GeSnS4 (I-4): adjusting the share of S replaced by Se to reach a given lattice parameter a

The task is to find the share of S replaced by Se at which GeSnS4 (I-4) has a lattice parameter a of 5.8217 Å, to within 0.0060 Å, using calculations with PBEsol in VASP. The calculations in this exercise can only be run at the following settings: 0, 25, 75 and 100 %.

At 75 %, where we start, the calculation gives 5.8088 Å.

That is below the target, but one point is not enough to know in which direction to move. A second run at 100 % gives 5.8246 Å.

That is close enough to the target of 5.8217 Å, and the search stops after two runs.

An interpolation between the runs places the exact value of 5.8217 Å at about 95.4 %.